At which share of Se replaced by S does the lattice parameter c of Se (P3_121) come to 5.162 Å, within 0.040 Å? Calculations with PBE+D3(BJ) in VASP are used to answer this. The available settings are limited to 0, 33.3, 66.7 and 100 %.

The first run, at 100 %, gives 4.410 Å. Starting from an extreme setting gave a value that is too low. That leaves settings on one side only, and the next run, with 33.3 %, gives 4.900 Å. Since the last step fell short of the target, the next setting is 0 %. The result is 5.136 Å. This run is within the tolerance. No further settings are tried.